Determination of the biaxial strain in the (001) plane that gives HgCdSe2 (Cm) a specified strain normal to the plane

The question considered here is the biaxial strain in the (001) plane at which HgCdSe2 (Cm) attains a strain normal to the plane of 0.90 %, with a tolerance of 0.20 %. Calculations with PBEsol, carried out in the unnamed code, are used to answer it. Calculations are available only at -1.5, -0.75, +0.75 and +1.5 %.

Starting at −1.5 %, the calculation gives 1.85 %. Because a crystal that is stretched in a plane usually gets thinner across it, a value that is too high points to +0.75 % as the next setting. This run gives −0.97 %. A straight line through the two most recent results suggests the target near −0.74 %. The closest available setting is at −0.75 %, and there the value is 0.94 %. This satisfies the tolerance. The search therefore ends, having required three runs in total.